This section searches for the biaxial strain in the (001) plane at which Ti4Cu3Ag (Amm2) has a density of 7.073 g/cm³, within 0.009 g/cm³. The runs use PBEsol in VASP. Results are available for -1, 0, +1 and +2 %, and nowhere in between.

First, at 0 %: 7.026 g/cm³.

The value so far is too low. Since stretching a crystal usually lowers its density, the next run uses -1 %, which gives 7.078 g/cm³.

That result is close enough to 7.073 g/cm³, and the search stops after two runs.

By interpolation, the setting for exactly 7.073 g/cm³ is about -0.90 %.